Task: find which of 15 crystals that contain tantalum has a minimum direct gap of 1.0 eV, within 0.1 eV. The minimum direct gap is calculated for one candidate at a time, with PBEsol in VASP.

Formation energy for each candidate, known from earlier calculations:

| candidate | structure | formation energy (eV/atom) |
|---|---|---|
| TaVIr2O8 | Cmm2 | -1.822 |
| Sr2TaInO6 | P4/mmm | -2.695 |
| ScTaO4 | C2/c | -3.241 |
| Ta2ZnCdO7 | Imma | -2.269 |
| NaLiTa2O6 | Fm-3m | -2.674 |
| NaTa2AgO6 | R3 | -2.387 |
| TaInGe2O6 | P4/mmm | -1.506 |
| Lu2TaNbO8 | C2 | -3.280 |
| TaVO5 | P2_1/m | -2.605 |
| TaAsO4 | Cmmm | -2.045 |
| Sc2TaNbO8 | Immm | -3.189 |
| Rb3TaO8 | I-42m | -1.515 |
| Ta2O5 | Cm | -2.874 |
| TaNb2SbO10 | P4mm | -2.284 |
| Li2TaNbO6 | P4/m | -2.639 |

Earlier results on crystals that contain tantalum are used here. In that group, the minimum direct gap is mostly smaller where the formation energy is higher.

First candidate: TaVIr2O8. Its minimum direct gap is 0.4 eV. Too low. Next is a crystal with a lower formation energy: Ta2ZnCdO7, at -2.269 eV/atom. It gives 2.1 eV. By a straight line through the last two results, the target lies near -1.980 eV/atom in formation energy. TaAsO4 is closest at -2.045 eV/atom. It gives 1.0 eV. This crystal fits the target 1.0 eV. The search ends here, after three runs.